Uniaxial stress of ZnSnO3 (C2/m) as a function of strain along [001] under uniaxial stress

The strain along [001] under uniaxial stress giving ZnSnO3 (C2/m) a uniaxial stress of −2.9 GPa (within 0.3 GPa) is sought. Each run uses rigid-ion Morse in LAMMPS 22 Jul 2025. Runs are available only at -3, -1.5, +1.5 and +3 %.

Start at +1.5 %. Result: 1.9 GPa.

Because more stretching needs more tensile stress, a value that is too high calls for a step toward −1.5 %. Run at −1.5 %: −1.8 GPa.

Estimate by straight line: −2.4 %. Next run at −3 %: −3.5 GPa.

Result: no setting qualifies. Closest is −3 % with −3.5 GPa. The target of −2.9 GPa lies between the values for −3 % and −1.5 %, two neighbouring settings, and interpolating linearly between them places it at about −2.5 %.